## Finding the share of Nb replaced by Ti that gives Nb2CN (R-3m) a chosen distance to the site's neighbours

My aim was to find the share of Nb replaced by Ti for which the distance to the site's neighbours of Nb2CN (R-3m) comes to 2.1890 Å with an accuracy of 0.0010 Å. I did this with r2SCAN in the unnamed code. Only 0, 7.14, 12.5 and 25 % could be used as settings in my runs.

My first run, at 12.5 %, gave 2.1861 Å. Since the result was too low and a single run did not show the direction, I ran a second calculation at 25 %, which gave 2.1775 Å. A straight line through the last two runs reaches the target at about 8.3 %. The nearest setting I could use was 7.14 %, and it gave 2.1890 Å. Because this result is within the tolerance of the target, I did not need any further runs.